## A search among crystals of space group C2/m that contain arsenic for a chosen volume per atom

Calculations with MACE-MPA-0 in MACE 0.3.16 were made, one candidate at a time, to find which of 8 crystals of space group C2/m that contain arsenic reached a volume per atom of 17.253 Å³, within 0.100 Å³.

The mean atomic mass of each candidate was already known and is listed in the following table.

```
candidate,mean atomic mass (u)
Y4BiAsO4,70.4
CsYNi4As4,75.6
Cd2As2O7,44.2
SrCaNi4As4,66.2
CsNdNi4As4,81.2
Li8AlGaIn4As2,47.6
Ta2Nb3As5,101.5
NbAs2,80.9
```

In selecting candidates, I relied on the trend found earlier for crystals of space group C2/m that contain arsenic: those with a higher mean atomic mass mostly showed a larger volume per atom. The calculation for Ta2Nb3As5, the first candidate, gave 18.594 Å³. Since the result was too high, the next candidate was chosen with a lower mean atomic mass. This was CsNdNi4As4 (81.2 u), which gave 19.734 Å³. The calculation for CsNdNi4As4 did not follow the rule of thumb and led away from the target, so the mean atomic mass was not the only factor. Further candidates were then tried. Since the result was too high, the next candidate was chosen with a lower mean atomic mass. This was SrCaNi4As4 (66.2 u), which gave 17.243 Å³. This crystal met the target within the tolerance, which concluded the search after three runs.